**Finding a set density among crystals that contain niobium**

This search covers 15 crystals that contain niobium. The target density is 8.4 g/cm³, within 0.3 g/cm³. Candidates are calculated one after the other with SCAN in VASP. The candidates, with their known mean atomic mass:

| candidate | structure | mean atomic mass (u) |
|---|---|---|
| KNaNb2O6 | Pmm2 | 34 |
| TiNbCN | Cm | 42 |
| NbC | WC type | 52 |
| Ba2NbBiO6 | P4/mmm | 67 |
| NbW | Cmmm | 138 |
| TiNbAl6 | Cmmm | 38 |
| Ta4NbCr3C4 | Pm | 85 |
| Ba2TiNbO6 | Fm-3m | 51 |
| TiNbW2C4 | Pmm2 | 70 |
| TaNbO4 | P2_1/c | 56 |
| Nb3Ga | Pm-3n | 87 |
| NbC | NiAs type | 52 |
| TaNbCN | Pmm2 | 75 |
| NbTeF2 | P4/mmm | 65 |
| TiNbCN | P4/mmm | 42 |

Earlier data on crystals that contain niobium: mean atomic mass and density mostly rise together. So a higher mean atomic mass points to a higher density. This guides the selection.

First candidate: TiNbCN (P4/mmm). Its density comes out at 6.7 g/cm³. Too low. So the next candidate has a higher mean atomic mass. This is TaNbO4, at 56 u. Result: 7.9 g/cm³. A straight line through the last two results puts the target at a mean atomic mass of about 62 u. Closest among those left is NbTeF2 (65 u), which gives 4.7 g/cm³. NbTeF2 moved the value away from the target, against the rule of thumb. The mean atomic mass alone does not decide the result. The search continues. Since the value falls short, a candidate with a higher mean atomic mass comes next. That is Nb3Ga (87 u), which gives 8.5 g/cm³. It meets the target of 8.4 g/cm³ within the tolerance. The search stops after four runs.